Calculations with MACE-MPA-0 in MACE are used to determine the biaxial strain in the (0001) plane at which Ga2CuSiN4 (P-6m2) has a volume per atom of 10.478 Å³, within 0.010 Å³. Calculations are available only at 0, +0.75, +1.5 and +2.25 %, so the question can be answered only for these settings.

A first calculation is made at +1.5 % and gives 10.674 Å³. Given that stretching a crystal usually gives it more volume, and that the present value is too high, the setting +0.75 % follows. Its result is 10.577 Å³. According to a linear estimate from the last two runs, the target lies at about −0.02 %. A run at the nearest available setting, 0 %, gives 10.481 Å³. With this value inside the tolerance, no further runs are needed.